# Share of Sc replaced by In as a control parameter for the maximum zone-centre vibration frequency of ScN (rock salt)

Calculations with PBE in VASP are used to find the share of Sc replaced by In at which the maximum zone-centre vibration frequency of ScN (rock salt) is 527.79 cm⁻¹, within 3.00 cm⁻¹. Within the present scheme, calculations are possible exclusively at 0, 25, 50, 75 and 100 %.

The search begins at 75 %, where the value is 471.27 cm⁻¹. This is too low, and a single run does not show in which direction to move. A second run is therefore made at 100 %, giving 457.28 cm⁻¹.

The value moved away from the target. Reversing direction, the run at 50 % gives 493.85 cm⁻¹. A linear estimate from the last two runs gives about 4 %. Since 0 % is the nearest available setting, it is used next, yielding 526.39 cm⁻¹. The result is within the tolerance, so the search is complete after four runs.